At which share of Ge replaced by C does the lattice parameter c of Si5Ge6Sn (Pm) reach 8.079 Å, within 0.080 Å? Calculations with PBE in GPAW answer this. Runs can only be done at 0, 16.7, 66.7, 83.3 and 100 %. Nothing in between is available.

The search begins at 83.3 %, with a result of 8.230 Å. With the value too high and no trend from one run, the next calculation at 100 % gives 7.806 Å. Between the neighbouring settings 83.3 % and 100 % the result passes 8.079 Å, yet neither lands within the tolerance. 83.3 % is nearer, at 8.230 Å. By straight-line interpolation, the target would be reached at about 89 %.